The task is to find, among 12 crystals that contain hydrogen, one whose formation energy equals 0.289 eV/atom within 0.030 eV/atom. Calculations with PET-OMat-S in UPET are done one candidate at a time.

The table below gives the mean nearest-neighbour distance of each candidate, taken from earlier calculations.

```json
[
  {"candidate": "Cu6HS2Cl", "structure": "C2", "mean nearest-neighbour distance (Å)": 1.96},
  {"candidate": "ZrHfH2", "structure": "Pmm2", "mean nearest-neighbour distance (Å)": 2.02},
  {"candidate": "ZnGeH6", "structure": "Imma", "mean nearest-neighbour distance (Å)": 1.69},
  {"candidate": "LaLuH6", "structure": "R-3m", "mean nearest-neighbour distance (Å)": 2.21},
  {"candidate": "Y2GaH9", "structure": "P-3m1", "mean nearest-neighbour distance (Å)": 1.89},
  {"candidate": "InH3", "structure": "ReO3 type", "mean nearest-neighbour distance (Å)": 1.92},
  {"candidate": "Sr3ReH7", "structure": "P6_3/mmc", "mean nearest-neighbour distance (Å)": 2.04},
  {"candidate": "LaScH6", "structure": "R-3m", "mean nearest-neighbour distance (Å)": 2.14},
  {"candidate": "SrHfH6", "structure": "R-3m", "mean nearest-neighbour distance (Å)": 2.01},
  {"candidate": "Li2SbH2Cl", "structure": "Pm", "mean nearest-neighbour distance (Å)": 2.05},
  {"candidate": "CaTiCuH6", "structure": "F-43m", "mean nearest-neighbour distance (Å)": 1.88},
  {"candidate": "SrMg2SnH8", "structure": "P-3m1", "mean nearest-neighbour distance (Å)": 1.92}
]
```

We draw on earlier results for crystals that contain hydrogen. In these, a larger mean nearest-neighbour distance usually comes with a lower formation energy. The search is guided accordingly.

A first calculation, for CaTiCuH6, gives a formation energy of -0.058 eV/atom. This is too low. The next candidate should have a smaller mean nearest-neighbour distance. We take ZnGeH6, with a mean nearest-neighbour distance of 1.69 Å. It gives 0.291 eV/atom. This is the crystal we were looking for.